We search 11 crystals of space group P3m1 for one with an elastic constant C11 of 217.7 GPa, within 20.0 GPa. Each candidate is calculated separately with MACE-MPA-0 in MACE.

For each candidate, the volume per atom is known from earlier calculations:

| candidate | volume per atom (Å³) |
|---|---|
| NiIr2SiGe2 | 14.82 |
| Fe2CoPd | 12.93 |
| Mg6Te5Se | 33.22 |
| Mn3Co5 | 10.71 |
| GaIn2Sb3 | 34.01 |
| Mg3Cd3SeS5 | 25.43 |
| Zn5HgSe3S3 | 23.07 |
| HfTiMo2CN3 | 10.66 |
| HfTi3Al2C2 | 14.60 |
| ZrTaCN | 11.73 |
| Zn2GeO3 | 13.94 |

Earlier results show a trend for crystals of space group P3m1. A larger volume per atom usually comes with a lower elastic constant C11. We choose candidates with this in mind.

We start with HfTiMo2CN3, which gives 460.4 GPa.

Since the result is too high, the next candidate has a larger volume per atom: Zn5HgSe3S3, at 23.07 Å³, giving 97.8 GPa.

This is too low, so we pick a crystal with a smaller volume per atom: NiIr2SiGe2, at 14.82 Å³. It gives 208.4 GPa.

This crystal fits, and the search is done after three runs.